In this exercise we ask at which biaxial strain in the (0001) plane the minimum direct gap of Si2Ge (P-3m1) reaches 2.08 eV, within 0.04 eV. We answer the question with HSE06@PBE calculations in GPAW 26.7.0. All calculations start from structures that were relaxed with PBEsol in a previous step. For this task, the runs have been set up at -2, -1, 0, +1 and +2 % and at no other settings.

We begin with a run at 0 %, which gives 1.88 eV. The result falls short of the target. To find out which way to move, we need a second run, at +2 %, and this one gives 1.38 eV. A straight line through the last two runs reaches the target at about −0.8 %. The nearest available setting is −1 %, and it gives 2.07 eV. The result is within the accepted tolerance, so we can stop.